Which of 11 crystals that contain magnesium has a minimum direct gap of 3.42 eV, within 0.10 eV? The minimum direct gap is calculated with PBEsol in VASP 6.6.1, one candidate at a time. The table below lists the volume per atom for each candidate, taken from earlier calculations.

\begin{tabular}{lr}
\hline
candidate & volume per atom (Å³) \\
\hline
Mg3CdHg4O8 (Pm) & 14.8 \\
MgSe (P4\_2/mnm) & 27.3 \\
Mg6ZnS7 (R-3m) & 17.1 \\
MgPb2Se2S (P3m1) & 24.7 \\
Mg4ZnO5 (C2/m) & 9.4 \\
MgSc2O4 (spinel) & 11.9 \\
MgZnAl4Se8 (F-43m) & 21.5 \\
Mg6Cd2SeS7 (Cm) & 23.5 \\
Mg7ZnTe2Se6 (Amm2) & 27.3 \\
NaMgCuTe2 (P-4m2) & 27.2 \\
Mg2TeS (P6\_3mc) & 27.5 \\
\hline
\end{tabular}

Earlier calculations on crystals that contain magnesium show that the minimum direct gap mostly decreases as the volume per atom increases. This rule, which we apply only to crystals that contain magnesium, guides the choice.

We start with Mg4ZnO5. The calculation gives 3.85 eV. We are above the target, so we move to MgSc2O4, with a larger volume per atom of 11.9 Å³. Its result is 3.83 eV. The result is above the target. The next candidate should have a larger volume per atom, so we take Mg3CdHg4O8 (14.8 Å³) and obtain 0.20 eV. At this point the search stops without a match. From the results so far and the rule that guided the search, the crystal we want should have a volume per atom between 11.9 Å³ and 14.8 Å³, yet none of the untried candidates falls in that range. The closest result came from MgSc2O4, with 3.83 eV.